The question for Si3SnO8 (P2/m) is at which biaxial strain in the (001) plane its density reaches 4.941 g/cm³, within 0.009 g/cm³. We answer it with rigid-ion Morse calculations in LAMMPS 22 Jul 2025. The setup allows runs at -1.6, -0.8, 0, +0.8 and +1.6 % only, and nothing in between.

Our first calculation was done at −1.6 %. It gives 5.078 g/cm³. Our current value was too high. Physics helps here: stretching a crystal usually lowers its density. That fixes the side of the next setting, −0.8 %, and the run there gave 5.033 g/cm³. Drawing a straight line through the last two results puts the target at roughly +0.84 %. The next run was therefore at +0.8 %, the nearest available setting, and gives 4.944 g/cm³. This result is inside the tolerance, so the search is complete.